Picking a crystal by its mean nearest-neighbour distance among crystals that contain aluminium

Here's the question. We have 15 crystals that contain aluminium. Which one has a mean nearest-neighbour distance of 2.52 Å, within 0.03 Å? We calculate the mean nearest-neighbour distance with PW91 in VASP 6.6.1, one candidate at a time. Here's the mean atomic mass of each candidate. That part is known already.

```
candidate	structure	mean atomic mass (u)
Al2GaInN4	P-42m	36.8
Al2SbP	R3m	51.7
Al2CuRu	P4/mmm	54.6
YAl2InN4	P-42m	39.2
AlCo	CsCl type	43.0
NbAl2Ru3	P-3m1	75.0
YScAl2N4	Pmm2	30.5
Al2GaInO6	R3	33.5
AlB2N3	I-4m2	15.1
AlGa3SbAs3	Pmm2	72.8
TiAl8Co4	I4/mmm	38.4
AlW	Cmmm	105.4
AlAs	wurtzite	51.0
AlAg3	Fm-3m	87.6
AlMo	R-3m	61.5
```

Earlier results for crystals that contain aluminium show a pattern. Those with a higher mean atomic mass mostly have a larger mean nearest-neighbour distance. We use that to pick the next candidate.

First candidate: Al2GaInO6. Result: 1.92 Å. Too low. So next we want a higher mean atomic mass. That's NbAl2Ru3, at 75.0 u. It gives 2.63 Å. The straight line through the last two results hits the target near 68.6 u in mean atomic mass. Of the crystals left, AlGa3SbAs3 is nearest, with 72.8 u. It comes out at 2.51 Å. That matches 2.52 Å. This is the one. It took three runs.